Let's find which share of Se replaced by S brings the lattice parameter a of HfSn3Se8 (single layer) to 7.32 Å, within 0.01 Å. The calculations use PBEsol in VASP 6.6.1. Runs exist for 0, 25, 62.5, 75 and 100 %. Those are the only settings we can pick from.

We start at 75 % and get 7.35 Å.
We're above the target, and from one run we can't see which way to go. The next run, at 25 %, gives 7.51 Å.
That moved us the wrong way, so we try 100 %, on the other side, and get 7.28 Å.
Here we run out of settings. The target, 7.32 Å, falls between the results for 75 % and 100 %, which sit next to each other in the list, yet both miss the tolerance. The nearest is 75 % with 7.35 Å, and a linear estimate between them puts the target at roughly 86 %.